Protocol: finding a chosen mean nearest-neighbour distance within a set of crystals that contain germanium

The task is to find, among 10 crystals that contain germanium, one with a mean nearest-neighbour distance of 2.39 Å ± 0.04 Å. Candidates are calculated one after another with PBEsol in GPAW 26.7.0.

As a guide, the mean atomic mass of each candidate, already known, is listed in the following table.

| candidate | structure | mean atomic mass (u) |
|---|---|---|
| Ge3SnO8 | P2/m | 39 |
| LiLaCu4Ge4 | P4mm | 69 |
| SiGe5N8 | I-4 | 36 |
| GePb3Te4 | R3m | 151 |
| Ge2SnAs | Pmm2 | 85 |
| HgGeBi2 | P3m1 | 173 |
| CdGeSn4Se3S3 | P2/m | 83 |
| Si5Ge3 | Cm | 45 |
| Ru2SiGe | Pmn2_1 | 76 |
| SrPtGe3 | I4mm | 100 |

The choice of candidates is guided by a trend seen in earlier results for crystals that contain germanium: where the mean atomic mass is higher, the mean nearest-neighbour distance is mostly larger as well. Ge2SnAs is calculated first, and its mean nearest-neighbour distance is 2.76 Å. The value is too high, so the search turns to a lower mean atomic mass: Ge3SnO8, at 39 u, gives 1.92 Å. A linear estimate from the last two results places the target near a mean atomic mass of 65 u. The closest remaining candidate is LiLaCu4Ge4, with 69 u, which yields 2.53 Å. The value is too high. We move to a lower mean atomic mass and take Si5Ge3 (45 u), which gives 2.37 Å. This value satisfies the tolerance, and the search among the crystals stops with this one.